**Screening crystals that contain tantalum by shear modulus**

We search 14 crystals that contain tantalum for one with a shear modulus of 75.3 GPa, within 8.0 GPa. Each candidate is calculated in turn with PBE in CP2K. The table below lists the volume per atom of each candidate, taken from earlier calculations.

| candidate | volume per atom (Å³) |
|---|---|
| CaTaO3 (cubic perovskite) | 12.8 |
| TaMo3C4 (Pm-3m) | 10.7 |
| TaNb3 (Fm-3m) | 18.3 |
| TaSiGe4Pb2 (P-42m) | 28.2 |
| TaSi2 (P6_222) | 14.7 |
| TaRh6W (P4/mmm) | 14.6 |
| Ta3WC4 (Pm-3m) | 10.9 |
| TaTe4 (P4/mcc) | 31.1 |
| Ta2SiC (P4/mmm) | 14.0 |
| TaVC2 (P4/mmm) | 10.2 |
| TaMo (CsCl type) | 16.9 |
| TaNbCN (P4/mmm) | 10.9 |
| TaNiSi (half-Heusler) | 15.1 |
| TaV3C4 (Pm-3m) | 9.7 |

Earlier work on crystals that contain tantalum shows that their shear moduli mostly fall as their volumes per atom grow, so the volume per atom of a candidate is a fair guide to its shear modulus.

The first candidate is TaTe4, and its shear modulus comes out as 18.8 GPa.

The result is below the target. Next is TaSiGe4Pb2, with a smaller volume per atom of 28.2 Å³, which gives 13.5 GPa.

With TaSiGe4Pb2, we moved away from the target, which the rule of thumb did not predict. The volume per atom alone does not decide the outcome. The search continues. Since the value is too low, we move to TaNb3, which has a smaller volume per atom (18.3 Å³). The result is 39.3 GPa.

This is too low, so we go to a crystal with a smaller volume per atom: TaNiSi, whose volume per atom is 15.1 Å³. It gives 73.7 GPa.

This crystal is the one we were looking for.